The longitudinal speed of sound of crystals of space group R3m: a search for a wanted value

We now ask which of 13 crystals of space group R3m has a longitudinal speed of sound of 9.416 km/s, within 0.200 km/s. The longitudinal speed of sound is calculated with PET-MAD-S 1.6 in UPET 0.3.1, one candidate at a time.

The following table shows the mean atomic mass for all candidates, taken as known.

```
candidate   mean atomic mass (u)
TiTa3C3                    89.54
NaAsTeSe                   76.12
Al7AsP6                    32.12
NaAgBrCl                   61.55
CdPbP2                     95.39
Al5As3P2                   42.16
GaIn6Sb7                  115.07
TaSiC2                     58.26
Ga4InAsP4                  59.25
HfTa2MoC4                  85.55
Al2GaIn2P5                 50.82
TiSiC2                     24.99
GeSnTeSe                   99.48
```

In earlier results for crystals of space group R3m, crystals whose mean atomic mass is higher mostly have a longitudinal speed of sound that is lower. This gives us a reasonable order in which to try the candidates.

The calculation for GaIn6Sb7 comes first and gives 3.614 km/s.

The result is below the target. We therefore choose a candidate with a lower mean atomic mass, namely Al7AsP6 at 32.12 u, and obtain 7.389 km/s.

This is too low, so we turn to a crystal with a lower mean atomic mass: TiSiC2, whose mean atomic mass is 24.99 u. It gives 9.370 km/s.

Since this falls within the tolerance, this crystal is the answer, found after three runs.